The goal is a band gap of 2.946 eV, within 0.200 eV, found among 11 crystals that contain magnesium. The band gap of each candidate is calculated in turn with PBEsol in CP2K 2026.2. Before the calculations, each structure was relaxed with LDA.

The table below gives the mean atomic mass of each candidate, which is known beforehand.

```
candidate     structure  mean atomic mass (u)
ScAlMgO4            R3m                    23
Mg2Sc2AlGaO8         Pm                    26
MgO           rock salt                    20
CaMgSi2O6          C2/c                    22
YMgGa             P-62m                    61
MgSnO3              R-3                    38
MgZn2S3              Cc                    42
LiMg2Sn              Cm                    44
MgZnSe2          P6_3mc                    62
BaMgVO4            I4mm                    40
MgScGaO4            R3m                    29
```

In earlier results for crystals that contain magnesium, the band gap was mostly smaller where the mean atomic mass was higher. This helps decide which candidate to try. The search opens with MgZnSe2, whose band gap is 1.560 eV. That is too low, so next is a crystal with a lower mean atomic mass. This is LiMg2Sn, at 44 u, and it gives 0.000 eV. LiMg2Sn went the wrong way, which shows that the mean atomic mass alone does not settle it. Since the result is too low, we turn to CaMgSi2O6, which has a lower mean atomic mass (22 u). It gives 5.206 eV. Drawing a straight line through the last two results, the target should lie near a mean atomic mass of 32 u. The closest remaining candidate is MgScGaO4 (29 u), which gave 3.320 eV. The result is too high. We move to MgSnO3, whose mean atomic mass is higher at 38 u, and get 2.832 eV. This crystal meets the target, and we stop.